The aim is a shortest interatomic distance of 2.737 Å for W (bcc), within 0.003 Å, and the setting to vary is the pressure. Each run is an r2SCAN calculation in the unnamed plane-wave code. My calculations are limited to the following settings: -2, -1, 0, 3, 15, 30, 50, 75 and 100 GPa.

Starting at 15 GPa, I find 2.706 Å.
So far the result is too low, and I know that pressure usually brings the atoms closer together. That points me to -2 GPa. It gives 2.751 Å.
From a straight line through the two latest points I estimate about 3.3 GPa. So I run at 3 GPa, the nearest setting available, and find 2.737 Å.
That is within the tolerance, so I stop here.